SiO2 (P3_221): the biaxial strain in the (0001) plane that gives a chosen electronic permittivity

At which biaxial strain in the (0001) plane does the electronic permittivity of SiO2 (P3_221) come to 2.44? The tolerance is 0.01. Runs are done with PBE in VASP. The choice is limited to -2, -1, 0, +1 and +2 %. Runs at other settings are not possible.

Run 1, at 0 %: 2.42. Below target. With one point the trend is unknown, so -1 % is tried next. Result: 2.44. The target was 2.44. This result is within the tolerance. No further runs are needed.